**Picking a crystal by its formation energy from crystals of space group Immm**

Using SevenNet-0+D3(BJ) in SevenNet 0.13.0, I calculate the formation energy of 9 crystals of space group Immm one by one until one comes to -1.234 eV/atom, within 0.090 eV/atom.

Before starting, I list the mean nearest-neighbour distance of the candidates, which earlier calculations have already provided.

```json
[
  {"candidate": "Zr2HfSiO8", "mean nearest-neighbour distance (Å)": 1.9230},
  {"candidate": "HfSiGe2O8", "mean nearest-neighbour distance (Å)": 1.8613},
  {"candidate": "Sc2GaN3", "mean nearest-neighbour distance (Å)": 2.1639},
  {"candidate": "Sc2InN3", "mean nearest-neighbour distance (Å)": 2.2443},
  {"candidate": "Mg6SiGe2", "mean nearest-neighbour distance (Å)": 2.7203},
  {"candidate": "Lu2InN3", "mean nearest-neighbour distance (Å)": 2.3415},
  {"candidate": "Y2InN3", "mean nearest-neighbour distance (Å)": 2.3978},
  {"candidate": "Sc6AlN7", "mean nearest-neighbour distance (Å)": 2.1746},
  {"candidate": "Ga2InN3", "mean nearest-neighbour distance (Å)": 2.1295}
]
```

In earlier results for crystals of space group Immm, the mean nearest-neighbour distance and the formation energy mostly rise together: a larger mean nearest-neighbour distance usually means a higher formation energy. I let this guide the search. Starting with Sc6AlN7, I find -1.989 eV/atom. The result is below the target. I therefore choose Lu2InN3, with a larger mean nearest-neighbour distance of 2.3415 Å, and get -1.374 eV/atom. The last two results, joined by a straight line, point to a mean nearest-neighbour distance of about 2.3795 Å. I pick Y2InN3, the nearest remaining candidate with 2.3978 Å, which gives -1.228 eV/atom. This is the crystal I was after, which ends the search.